Which of 11 crystals that contain silicon has a band gap of 2.87 eV, within 0.20 eV? The band gap is calculated for one candidate at a time with mBJ in VASP 6.6.1. The calculations start from structures relaxed with another method, r2SCAN.

For each candidate, the mean atomic mass is known in advance, as listed below.

```
candidate          mean atomic mass (u)
Y4SiO8 (C2/m)                     39.36
Ba3SiO (Pm-3m)                    91.21
Li2SiO3 (Cmc2_1)                  14.99
SnSiO4 (P2_1)                     35.13
Si4SnC5 (I-4m2)                   29.11
MgSiAs2 (I-42d)                   50.56
SiGeSn4O8 (P3m1)                  50.25
Y2Si2O7 (C2/m)                    31.45
La4Zr2SiO12 (R-3)                 50.43
HfSiSn2O8 (Pmmm)                  47.67
Zr3Si3N8 (R3)                     33.57
```

Among crystals that contain silicon, a higher mean atomic mass has in earlier results mostly gone together with a smaller band gap. The search draws on this tendency.

1. The first candidate is Ba3SiO. Its band gap comes out as 0.00 eV.
2. The value lies below the target. A lower mean atomic mass is called for, and MgSiAs2, at 50.56 u, gives 1.90 eV.
3. The last two results define a straight line. It reaches the target at a mean atomic mass of roughly 29.81 u, so Si4SnC5, at 29.11 u, is next. Its value is 1.91 eV.
4. The next candidate, Li2SiO3, has a lower mean atomic mass of 14.99 u, since the last result was too low. It gives 7.76 eV.

After four runs, the search has not found the wanted crystal. The results and the guiding rule place its mean atomic mass between 14.99 u and 29.11 u, with 2.87 eV as the aim. No untried candidate falls in this interval. The nearest value came from Si4SnC5, with 1.91 eV.